Search for a specified minimum direct gap among crystals of space group P-4m2

Which of 8 crystals of space group P-4m2 has a minimum direct gap of 2.2 eV, to within 0.1 eV? To answer this, the minimum direct gap is calculated for individual candidates in turn, using PW91 in PySCF 2.15.1. The crystal structures used here had previously been relaxed with PBEsol. The table below lists the known mean atomic mass for each candidate.

```
candidate  mean atomic mass (u)
GaAlAs2                    61.6
La2I2NCl                   96.8
Zn2NCl                     45.1
GaAlSb2                    85.1
GaAlP2                     39.7
ZrHfO4                     55.6
ScNbO4                     33.6
GaAlN2                     31.2
```

Among crystals of space group P-4m2, a higher mean atomic mass has in earlier results mostly gone with a smaller minimum direct gap. The choice of candidates is guided accordingly.

Starting with GaAlP2, the calculation yields a minimum direct gap of 1.6 eV. Since the result falls short of the target, the next candidate should have a lower mean atomic mass. This is GaAlN2 (31.2 u), which gives 2.8 eV. A straight line through the last two results puts the target at a mean atomic mass of about 35.5 u. Of the remaining candidates, ScNbO4 comes nearest (33.6 u), and it gives 2.2 eV. The crystal sought has thus been found after three runs.